This search concerns Si7C3 (Imm2): which pressure brings its density to 2.86 g/cm³, within 0.03 g/cm³? Each run is a calculation with PBEsol in VASP. Only the settings 0, 4, 8 and 16 GPa are available for runs.

At 0 GPa, the first calculation yields 2.72 g/cm³.

As pressure raises the density, and the present result is too low, the setting 8 GPa lies on the appropriate side. Its run gives 2.88 g/cm³. This agrees with the target of 2.86 g/cm³ within the tolerance. The search stops.